The search covers 13 crystals of space group Immm. The target is a linear thermal expansion coefficient at 300 K of 8.3 ×10⁻⁶/K with a tolerance of 1.0 ×10⁻⁶/K, and each candidate is calculated singly with PET-OMAD-S in UPET 0.3.1. Earlier calculations give the shear modulus of each candidate. The values are listed below.

| candidate | shear modulus (GPa) |
|---|---|
| HfSn3O8 | 68.33 |
| Si3GeO8 | 185.23 |
| Ca2AgPd2 | 24.82 |
| Rb6Te2Se | 6.51 |
| SiSn3O8 | 91.58 |
| NbPd2 | 81.91 |
| Sr2CuO3 | 57.19 |
| VPd2 | 88.68 |
| ZrHf2C3 | 151.68 |
| Li9BiSb2 | 21.40 |
| WSn3O8 | 74.69 |
| TaPd2 | 78.95 |
| ZrTa2C3 | 154.89 |

In crystals of space group Immm, the linear thermal expansion coefficient at 300 K and the shear modulus have mostly varied in opposite directions in earlier results. The search relies on this tendency when choosing candidates.

1. The search starts with WSn3O8, which gives 13.2 ×10⁻⁶/K.
2. Since the result is too high, a candidate with a higher shear modulus is chosen. SiSn3O8 has a shear modulus of 91.58 GPa and gives 4.9 ×10⁻⁶/K.
3. A straight line through the last two results puts the target at a shear modulus of about 84.66 GPa. Of the remaining candidates, NbPd2 comes nearest, with 81.91 GPa. It gives 10.6 ×10⁻⁶/K.
4. This result is too high. A crystal with a higher shear modulus is taken next. This is VPd2, with a shear modulus of 88.68 GPa, and it gives 9.6 ×10⁻⁶/K.

The search ends without a match. The results so far and the rule that guided the search put the shear modulus of the wanted crystal between 88.68 GPa and 91.58 GPa. None of the untried candidates falls in that range. The closest result was that of VPd2, at 9.6 ×10⁻⁶/K.